The search concerns 9 crystals of space group Cmm2. The aim is to find one with a longitudinal speed of sound of 7.730 km/s ± 0.200 km/s, calculating the candidates one at a time with r2SCAN in the unnamed plane-wave code.

Earlier calculations provide the following volume per atom for the candidates.

| candidate | volume per atom (Å³) |
|---|---|
| TaWMo2 | 16.208 |
| TiTaW2 | 16.551 |
| Mg2Sb3AsO12 | 10.745 |
| FeCu3Se2S2 | 19.976 |
| BaZrAg2Te4 | 35.233 |
| ZnCd3Te2S2 | 28.364 |
| Zn2Cd3Hg3Se8 | 27.425 |
| Ga2In2SbP3 | 24.983 |
| HfSiGeSnO8 | 10.399 |

For crystals of space group Cmm2, earlier results indicate that the longitudinal speed of sound is mostly lower where the volume per atom is larger. This serves as a guide.

The calculation for Ga2In2SbP3, the first candidate, yields 4.921 km/s.

The result falls short of the target. The next candidate should have a smaller volume per atom, and Mg2Sb3AsO12, at 10.745 Å³, is chosen. It yields 7.656 km/s.

The search is complete. This crystal is the one that was looked for.